The aim is to find which of 8 crystals of space group I-42d has a minimum direct gap of 1.782 eV, to within 0.040 eV. The minimum direct gap is calculated for one candidate at a time with LAK in VASP 6.6.1. Structural relaxation was carried out separately, with PBEsol, before the present calculations were run. The mean atomic mass is already known for every candidate and is listed below.

```
candidate  mean atomic mass (u)
MgSiAs2                    50.6
Ga2SbP                     73.0
InAgSe2                    95.2
MgSnAs2                    73.2
Ga2BiP                     94.8
Ga2AsP                     61.3
MgGeAs2                    61.7
GaAgTe2                   108.2
```

Among crystals of space group I-42d, a higher mean atomic mass has mostly gone with a smaller minimum direct gap in earlier results. This trend is used to choose which candidate to try.

The first candidate is Ga2BiP, whose minimum direct gap comes out at 0.379 eV. The value falls short of the target, so the next candidate should have a lower mean atomic mass. MgSiAs2, at 50.6 u, gives 1.760 eV. The result is within tolerance of the target, which identifies this as the crystal sought.